The goal is a maximum atomic spin moment of 2.968 μB for Cr2FeS4 (spinel), within 0.020 μB. We look for the pressure that gives it. The runs use PBE in VASP 6.6.1. Nothing between the listed points is computed. The available settings are 0, 2, 4 and 8 GPa.

At 0 GPa, the first run gives 3.040 μB. With the extreme setting yielding an excessive value in the first run, the remaining candidates all lie on a single side. The subsequent calculation at 4 GPa returns 2.895 μB.

The last two runs define a straight line. That line reaches the target around 2.0 GPa. So we go to 2 GPa, which gives 2.975 μB. That result falls inside the tolerance. The search ends here, with three runs in total.